**Looking for the thickness of a film with (11-20) faces that gives MgZnO2 (P3m1) the wanted band gap**

At which thickness of a film with (11-20) faces does the band gap of MgZnO2 (P3m1) come to 2.659 eV, give or take 0.002 eV? We answer this with r2SCAN+rVV10 runs in the unnamed plane-wave code. The crystal structures were relaxed beforehand with PBE. The available settings are limited to 4.9, 6.6, 8.2 and 9.9 Å, and the answer must be sought among these.

At 6.6 Å the first run comes out at 2.655 eV. Too low so far. To see which direction helps, a second run at 8.2 Å: 2.540 eV.

Wrong way. A run at 4.9 Å, on the opposite side, gives 2.660 eV. This falls within the tolerance of the target, and the search ends after three runs.

Below is the full list of runs described above, kept in run order.

| thickness (Å) | band gap (eV) |
|---|---|
| 6.6 | 2.655 |
| 8.2 | 2.540 |
| 4.9 | 2.660 |